# Search over strain along [1-100] under uniaxial stress for a set volume per atom in CoCu5Sn6 (P-3m1)

The target is a volume per atom of 19.011 Å³ for CoCu5Sn6 (P-3m1), with a tolerance of 0.010 Å³. The setting varied is strain along [1-100] under uniaxial stress. Each run is a PBE calculation in VASP. Only -2, -1, 0, +1 and +2 % can be used as settings.

The first run, at 0 %, gives 18.896 Å³.

The last result was too low. The choice of the next setting follows from the fact that stretching a crystal usually gives it more volume. That setting is +2 %. It yields 19.006 Å³.

That is within the allowed distance from 19.011 Å³. The search is complete.